The aim is to find, among 10 crystals that contain sulfur, a crystal with a density of 7.3 g/cm³, allowing 0.1 g/cm³. Calculations with r2SCAN in VASP are done for one candidate after another. The following table gives the mean atomic mass, already available for all candidates.

| candidate | structure | mean atomic mass (u) |
|---|---|---|
| CdSn3S4 | R-3m | 74.6 |
| SiGeS2O2 | C2 | 32.8 |
| SnPb4TeS4 | R3m | 120.3 |
| Mg2Cd2Te2SeS | Pmm2 | 80.0 |
| Ba3SnS4 | Pm-3m | 82.4 |
| AlAuSeS | Cc | 83.7 |
| Hf2Sn2TeS7 | Cm | 78.9 |
| TiNb2MoS8 | Pm | 48.8 |
| MgSnS2 | P4/mmm | 51.8 |
| BaS3 | P-42_1m | 58.4 |

Within crystals that contain sulfur, earlier results link a higher mean atomic mass to a higher density in most cases, which offers a guide for the search.

Starting with BaS3, we obtain a density of 3.9 g/cm³.

This is too low, so a crystal with a higher mean atomic mass is chosen next: SnPb4TeS4, with a mean atomic mass of 120.3 u. It gives 7.2 g/cm³.

That crystal meets the target within the tolerance, so the search concludes here, having taken two runs.